Our question: among 10 phosphorus-doped crystals that contain sulfur, which one has a substitution energy of 3.78 eV, to within 0.07 eV? Each candidate is calculated separately with r2SCAN+rVV10 in the unnamed code.

The following table collects the change in volume per atom of each candidate from earlier calculations.

| candidate | crystal structure | defect | change in volume (%) |
|---|---|---|---|
| Cu2ZnSnS4 | I-4 | P-doped, cell of 32 atoms | 1.1 |
| WMo3Te4S4 | P3m1 | P-doped, cell of 48 atoms | -0.4 |
| Mo3TeSeS4 | Cm | P-doped, cell of 45 atoms | -0.9 |
| W2Mo2Te5Se2S | Cm | P-doped, cell of 24 atoms | -1.5 |
| MoSeS | P-6m2 | P-doped, cell of 24 atoms | -1.3 |
| Cu3AsS4 | I-42m | P-doped, cell of 32 atoms | -1.3 |
| ZnHgS2 | P3m1 | P-doped, cell of 36 atoms | -0.1 |
| GeS | Pnma | P-doped, cell of 32 atoms | -1.1 |
| TaS2 | R3m | P-doped, cell of 24 atoms | -0.5 |
| W2Mo2TeS7 | P3m1 | P-doped, cell of 36 atoms | -0.6 |

A useful pattern from earlier results: among phosphorus-doped crystals that contain sulfur, a larger change in volume per atom mostly comes with a higher substitution energy. We will use this as a guide. We start with P-doped W2Mo2Te5Se2S. The calculation gives 0.30 eV. We are below the target, so we go to P-doped Cu2ZnSnS4, whose change in volume per atom of 1.1 % is larger. This gives 3.75 eV. This is within the tolerance of the target, so this crystal is the one we were looking for.